Our task is to find the biaxial strain in the (0001) plane at which WMo3TeS7 (P3m1) has a strain normal to the plane of 0.3 %, within 0.1 %. Calculations with MACE-MPA-0+D3(BJ), run in MACE, will answer it. Only the settings -2, -1, +1 and +2 % are open to calculation, and no values in between can be tried.

At +2 %, the starting point, the result is -0.7 %. So far the value is too low. Physics gives a clear hint here: a crystal that is stretched in a plane usually gets thinner across it. Following that hint, we move to +1 % and obtain -0.3 %. A straight line through the last two runs reaches the target at about -0.5 %. The nearest setting available is -1 %, which gives 0.3 %. That is close enough to the target of 0.3 %, so we stop.